Crystals that contain tin with a specified minimum direct gap

Which of the 14 crystals that contain tin has a minimum direct gap of 2.03 eV, to within 0.08 eV? Calculations with LDA in PySCF 2.15.1 answer this, taking one candidate at a time. All calculations use structures previously relaxed with rev-vdW-DF2.

The mean atomic mass of each candidate, known beforehand, is given in the table.

```
candidate    structure  mean atomic mass (u)
GeSnS2          Pmc2_1                 63.86
GeSnSe2         P2_1/m                 87.32
Sn4TeSe2S           Pm                 99.06
SnPbCl4           C2/m                 77.95
Sn2SeS          P2_1/m                 87.11
GeSnTeSe        Pmc2_1                 99.48
SnPb3Te2Se2         Pm                144.18
Sn4TeSeS2           Pm                 93.19
GeSnSe2         Pmc2_1                 87.32
PbSnS2          Pmc2_1                 97.51
PbSnS2            P4mm                 97.51
SnPbBr4           P2/m                107.59
CaSnCl4         P4/nmm                 50.10
MgSnO2            P4mm                 43.75
```

The choice is guided by earlier results for crystals that contain tin, in which a higher mean atomic mass was mostly accompanied by a smaller minimum direct gap. Starting with CaSnCl4, the calculated minimum direct gap is 3.01 eV. Since the value lies above the target, SnPbCl4 is chosen for its higher mean atomic mass of 77.95 u. It yields 2.57 eV. A straight line through the last two results puts the target at a mean atomic mass of about 112.13 u. Of the crystals left, SnPbBr4 comes nearest, with 107.59 u, and gives 2.04 eV. This crystal is the one sought, and the search ends after three runs.